Target for this search: a band gap of 1.187 eV, within 0.200 eV, among 11 crystals that contain carbon. Candidates are calculated in turn with HSE06@PBE in GPAW. Before these calculations, all structures were relaxed with r2SCAN.

For all candidates the mean atomic mass is known in advance, as the table shows.

```
candidate,structure,mean atomic mass (u)
Si7SnC8,P3m1,26
Na2CO3,C2/m,18
K2SrC2O6,R-3m,26
Si4SnC5,Cm,29
Mg3TeC,Pm-3m,43
SiCO4,I4_1md,17
CaC2,R-3m,21
SnP2H5CI3,Amm2,48
Mg4CBr4,I4/mmm,48
K2CO3,P2_1/c,23
CaAs2C,R-3m,50
```

Guiding the choice is a rule from earlier results for crystals that contain carbon: as mean atomic mass rises, band gap mostly falls. A first calculation on CaC2 yields 4.091 eV. Since the result is above the target, Mg3TeC is chosen next for its higher mean atomic mass of 43 u. Its result is 1.437 eV. Too high. Next is SnP2H5CI3, whose mean atomic mass of 48 u is higher, with a result of 1.638 eV. That is further from the target than before, so the mean atomic mass of SnP2H5CI3 did not predict it well. The search continues. Since the result is too high, CaAs2C is chosen next for its higher mean atomic mass of 50 u, and it gives 1.110 eV. That matches 1.187 eV closely enough, so the search stops after four runs.